## Picking from crystals of space group P-3m1 that contain oxygen by density

Goal: which of 11 crystals of space group P-3m1 that contain oxygen has a density of 6.650 g/cm³, within 0.100 g/cm³? Density calculated one candidate at a time, with MACE-MPA-0 in MACE.

Table of candidates with their known mean atomic mass:

| candidate | mean atomic mass (u) |
|---|---|
| Sb2O3 | 58 |
| Mg2TiO4 | 23 |
| Sc2O3 | 28 |
| YScMn2O6 | 34 |
| TiGeO4 | 31 |
| YbGdAl2O6 | 48 |
| Zr2NbO6 | 41 |
| Sr3TiNb2O9 | 43 |
| AlIn2Cu3O6 | 45 |
| AlGa3Cu4O8 | 39 |
| Ti4In2SiO | 58 |

Earlier results on crystals of space group P-3m1 that contain oxygen: mean atomic mass and density mostly rise together. A higher mean atomic mass usually means a higher density. This guides which candidate to try. Started with AlIn2Cu3O6. Got 5.800 g/cm³. This is below the target, so a crystal with a higher mean atomic mass is next: YbGdAl2O6, with 48 u. It gives 6.521 g/cm³. Under target, so higher mean atomic mass next. Candidate Sb2O3, mean atomic mass 58 u. Result: 6.665 g/cm³. This is the one. We stop here.